Target: an ionisation energy of 5.7 eV, within 0.1 eV, among 9 films with (11-20) faces. Each candidate is calculated with HSE06@PBE in GPAW, one after the other. A prior relaxation with LDA provided the crystal structures for these calculations. Values of the band gap, known from earlier calculations, are available for every candidate:

```
candidate	crystal structure	film	band gap (eV)
BaCa2Sb2(11-20)	P-3m1	7.6 Å	1.5
Ba2PCl(11-20)	R-3m	4.6 Å	1.9
GaInN2(11-20)	–	8 Å, In at the surface	1.8
GaAlP2(11-20)	P3m1	11.5 Å	2.2
ZnTe(11-20)	wurtzite	6.4 Å	2.7
AlGa2Sb3(11-20)	P3m1	8.6 Å	1.1
In3AsP2(11-20)	P3m1	4.2 Å	2.3
AlGaInAs3(11-20)	P3m1	8.1 Å	1.7
Zn4SeS3(11-20)	P3m1	3.8 Å	4.2
```

Among films with (11-20) faces, a larger band gap mostly goes with a higher ionisation energy, according to earlier results. This guides the choice of candidates.

The first candidate is Ba2PCl(11-20), with an ionisation energy of 3.3 eV. The result is too low, so the next candidate has a larger band gap: Zn4SeS3(11-20), with 4.2 eV. It gives 7.0 eV. To lower the result, the search moves to a smaller band gap, choosing ZnTe(11-20) (2.7 eV). Its result is 5.9 eV. Linear estimate from the last two results: a band gap of about 2.4 eV. Nearest candidate left: In3AsP2(11-20), with 2.3 eV, giving 5.6 eV. With this value inside the tolerance, the crystal is the one sought, and the workflow finishes after four runs.